Here the share of Sb replaced by P serves as the setting to be tuned. The goal is a mean nearest-neighbour distance of 2.5787 Å for InSb (I-4m2), within 0.0100 Å, as calculated with PBE in GPAW. Only the settings 0, 33.3, 66.7 and 100 % are accessible in the calculations.

The initial setting is 0 %. It gives 2.8653 Å. The first run was made at an extreme setting. Its result was too high. This left only the settings on one side as candidates. The next choice was 66.7 %, which gave 2.6436 Å. A straight line through the last two runs reaches the target at about 86 %. The nearest available setting is 100 %, which gives 2.5760 Å. With this result, the target of 2.5787 Å is met within the tolerance. The search is complete.